You wanted to know which of the 12 crystals of space group R3m has a minimum direct gap of 1.0 eV, within 0.1 eV. Since the minimum direct gap has to be calculated for one candidate at a time, I ran them one after another with revTPSS in VASP.

For each candidate, the mean nearest-neighbour distance is known from earlier calculations. Here they are:

| candidate | mean nearest-neighbour distance (Å) |
|---|---|
| GePbTeS | 2.863 |
| AlBP2 | 2.084 |
| BaSrZr2O6 | 2.260 |
| Y3AlInN5 | 2.332 |
| Mg4TeSe3 | 2.606 |
| ZnCdTe2 | 2.695 |
| GaAlSb2 | 2.659 |
| Al5As4P | 2.433 |
| GaAlAs2 | 2.457 |
| CdPbSeS | 2.838 |
| HgPb4Te4Se | 3.124 |
| ZrGe2SnO6 | 2.005 |

Earlier results for crystals of space group R3m show that those with a larger mean nearest-neighbour distance mostly have a smaller minimum direct gap, and I used this to guide the choice. I started with Al5As4P, whose minimum direct gap came out at 2.3 eV. To bring the value down, the next candidate needed a larger mean nearest-neighbour distance, so I took GePbTeS (2.863 Å), which gave 0.5 eV. From a straight line through the last two results I estimated a mean nearest-neighbour distance of about 2.744 Å, and ZnCdTe2, at 2.695 Å, was the closest one still untried. Its result was 0.9 eV. That makes this crystal the one being looked for, and the search stops here.